At which pressure does the change in volume per atom of CoSi2 (fluorite) come to -3.0 %, within 0.1 %? Calculations with LAK in VASP give the answer. Calculations are available only at the following settings: 1.5, 3, 4.5 and 6 GPa.

We start at 4.5 GPa, which gives -2.3 %. Too high. Since one point says nothing about the direction, we make a second run at 1.5 GPa, which gives -0.8 %. A linear estimate from the last two runs puts the target near 5.9 GPa. We use the closest available setting, 6 GPa, and get -3.0 %. This is within the tolerance, so the search stops here.